Which of the 9 crystals of space group Cm that contain oxygen has a transverse speed of sound within 0.080 km/s of 3.542 km/s? I calculated the candidates in turn with PBE, using VASP.

The mean atomic mass is already known for all candidates:

| candidate | mean atomic mass (u) |
|---|---|
| AlGa2InO6 | 38 |
| MgZnO2 | 30 |
| NaZrTiBiO6 | 47 |
| MgBeO2 | 16 |
| Y2ScNbO7 | 39 |
| Sc2TiSiO7 | 25 |
| ZrHfPb2O6 | 78 |
| MgBe3O4 | 14 |
| MgGeO3 | 29 |

Among crystals of space group Cm that contain oxygen, a higher mean atomic mass has generally gone together with a lower transverse speed of sound in earlier results. The selection here is guided accordingly.

The calculation for MgZnO2, the first candidate, gives 3.279 km/s. The value is too low. Moving to a lower mean atomic mass, the next candidate was Sc2TiSiO7, with 25 u, and it gave 4.144 km/s. A linear estimate from the last two results points to a mean atomic mass near 28 u. The closest remaining candidate is MgGeO3, at 29 u, which gives 3.523 km/s. The result agrees with 3.542 km/s, which identifies this crystal as the one sought.